### Which biaxial strain in the (10-10) plane gives Li2MgPb (P6_3/mmc) the wanted strain normal to the plane

At what biaxial strain in the (10-10) plane does the strain normal to the plane of Li2MgPb (P6_3/mmc) come to -0.4 % within 0.1 %? I determined this with PBEsol calculations in GPAW. The available runs cover -2.4, -1.2, +1.2 and +2.4 % and nothing in between.

The run at -2.4 % comes out at 1.0 %.

At this point the value was too high, and it is known that a crystal that is stretched in a plane usually gets thinner across it. Following that, I tried -1.2 %, which gave 0.5 %.

A straight line through the last two runs reaches the target at about +1.0 %. The nearest setting available is +1.2 %, which gives -0.4 %.

That is close enough, so no further runs were needed.